Searching crystals of three elements for a wanted density

Our aim was to find a candidate among 10 crystals of three elements with a density within 0.20 g/cm³ of 4.60 g/cm³. The calculations were done one crystal at a time in CP2K 2026.2 with optB88-vdW. The known mean atomic mass values of the candidates are these:

\begin{tabular}{lrr}
\hline
candidate & structure & mean atomic mass (u) \\
\hline
AlAuTe2 & P-3m1 & 119.8 \\
WMoC & I4\_1md & 97.3 \\
HfTi3O8 & C222 & 37.5 \\
ScGaN2 & R-3m & 35.7 \\
ZrTi3O8 & C222 & 30.2 \\
Zn2Ga2C3 & R3m & 43.7 \\
HgSnS2 & P-6m2 & 95.9 \\
Mg4ZrN4 & P-43m & 27.2 \\
BaLiP & P6\_3/mmc & 58.4 \\
MgGeN2 & R3m & 31.2 \\
\hline
\end{tabular}

Among crystals of three elements, earlier results show that a higher density is mostly found where the mean atomic mass is higher. This guided our choice.

The first candidate is AlAuTe2, and its density comes out as 7.74 g/cm³. This is too high, so next we tried a crystal with a lower mean atomic mass: HgSnS2, whose mean atomic mass is 95.9 u. It gives 5.06 g/cm³. This is higher than we want, so we went to BaLiP, whose mean atomic mass of 58.4 u is lower. We get 3.75 g/cm³. We made three runs in total and did not find the crystal we were after. From what we have seen so far, and following the rule that guided the search, its mean atomic mass should be somewhere between 58.4 u and 95.9 u. Unfortunately, no candidate we have not tried yet lies between those two values. The best we managed was 5.06 g/cm³, for HgSnS2.